### Target change in volume per atom within arsenic-doped crystals

The search covers 11 arsenic-doped crystals. Its aim is a change in volume per atom of 0.69 %, within 0.07 %. Each step is one calculation with PBEsol in CP2K 2026.2.

The table below lists one value per candidate. That value is the distance to the site's neighbours, taken from earlier calculations.

| candidate | crystal structure | defect | mean distance to neighbours (Å) |
|---|---|---|---|
| PbS2 | I4/mcm | As-doped, cell of 24 atoms | 2.2695 |
| SrLi2HfGe2 | P-62m | As-doped, cell of 36 atoms | 2.6165 |
| LaSn3 | Cu3Au type | As-doped, cell of 32 atoms | 3.3539 |
| SiGe2Sn | P3m1 | As-doped, cell of 36 atoms | 2.6345 |
| Si5C | P-6m2 | As-doped, cell of 36 atoms | 2.3666 |
| InCdSbTe | R3m | As-doped, cell of 28 atoms | 2.6711 |
| Se | C2 | As-doped, +2% biaxial strain in the (11-20) plane, cell of 24 atoms | 2.5649 |
| Bi | R-3m | As-doped, cell of 32 atoms | 3.1720 |
| Ge | Ia-3 | As-doped, cell of 32 atoms | 2.5582 |
| VAg3Te4 | P-43m | As-doped, cell of 32 atoms | 2.4893 |
| Hf2Ge | I4/mcm | As-doped, cell of 24 atoms | 2.7894 |

The choice of candidate follows a rule for arsenic-doped crystals. In earlier results, a larger distance to the site's neighbours mostly came with a smaller change in volume per atom.

1. For As-doped Se, the first candidate, the change in volume per atom is 0.22 %.
2. A result that is too low calls for a smaller distance to the site's neighbours. The candidate As-doped Si5C has 2.3666 Å. It yields 0.70 %.

The crystal matches the target within the tolerance. No further candidates are needed.